The question is which share of Si replaced by Ti gives SiO2 (P3_121) a lattice parameter a of 5.44 Å, within 0.04 Å. It was answered by calculations with PBEsol in Quantum ESPRESSO 7.5. Bear in mind that we can only look at 0, 33.3, 66.7 and 100 %, since those are the settings for which runs can be done here.

A first calculation at 0 % yields 4.95 Å. The first run sat at one end of the available settings and its value came out too low. That leaves only the settings on one side, so the next run uses 33.3 %, which gives 5.31 Å. That moved toward the target without reaching it. Going further, to 66.7 %, gives 5.52 Å. The search ends without a match. Settings 33.3 % and 66.7 % sit next to each other and bracket the target of 5.44 Å, yet both miss it by more than the tolerance. Of the two, 66.7 % comes closest at 5.52 Å, and linear interpolation puts the target at roughly 54 %.